## Target formation energy: a search among crystals of three elements

The task is to find a crystal with a formation energy of -0.797 eV/atom, within 0.080 eV/atom, among 11 crystals of three elements. Calculations run one by one with SevenNet-0 in SevenNet. The mean nearest-neighbour distance of each candidate is known from earlier calculations. The table below lists them.

| candidate | structure | mean nearest-neighbour distance (Å) |
|---|---|---|
| AgAu2N | P4/mmm | 2.142 |
| Co2RuSi6 | P-3m1 | 2.324 |
| Cu2TeSe | P-6m2 | 2.622 |
| Fe7PdPt8 | Cmmm | 2.666 |
| Zr3NbC4 | R-3m | 2.318 |
| TiSn3Te8 | R-3m | 2.855 |
| Li2SO4 | P2_1/c | 1.624 |
| CuAg2Sn | P2_1/m | 2.776 |
| Y2Si2O7 | P2_1/c | 1.757 |
| TaNbSi4 | Pmma | 2.541 |
| VCrB2 | Cm | 1.979 |

Among crystals of three elements, a larger mean nearest-neighbour distance mostly goes with a higher formation energy. This is known from earlier results. The search uses it to pick candidates.

First: Co2RuSi6. Result: -0.438 eV/atom. The result is above the target. AgAu2N has a smaller mean nearest-neighbour distance (2.142 Å) and is tried next. It gives 0.698 eV/atom. AgAu2N went the wrong way. So the mean nearest-neighbour distance alone does not decide the result. The search continues. Going to a smaller mean nearest-neighbour distance because the value is too high: Li2SO4, mean nearest-neighbour distance 1.624 Å, result -1.939 eV/atom. Linear estimate: mean nearest-neighbour distance about 1.848 Å. Closest left: Y2Si2O7, at 1.757 Å. Value: -3.264 eV/atom. The rule of thumb fails for Y2Si2O7. Other factors besides the mean nearest-neighbour distance matter. The search continues. Since the value was too low, the next candidate needed a larger mean nearest-neighbour distance. We took VCrB2 (1.979 Å), which gave -0.752 eV/atom. Done. VCrB2, with -0.752 eV/atom. Total: five runs.